# Finding the biaxial strain in the (010) plane that gives Ni4B3 (Pnma) a chosen volume per atom

We seek the biaxial strain in the (010) plane at which Ni4B3 (Pnma) has a volume per atom of 8.047 Å³, within 0.010 Å³. The calculations use PBEsol in VASP. The available settings are -1.6, -0.8, 0, +0.8 and +1.6 %. No others can be used.

We start at 0 %. The result is 8.158 Å³. The value so far is too high. We know that stretching a crystal usually gives it more volume. The next setting is therefore -1.6 %. It gives 8.051 Å³. That lies within the tolerance. The search took two runs.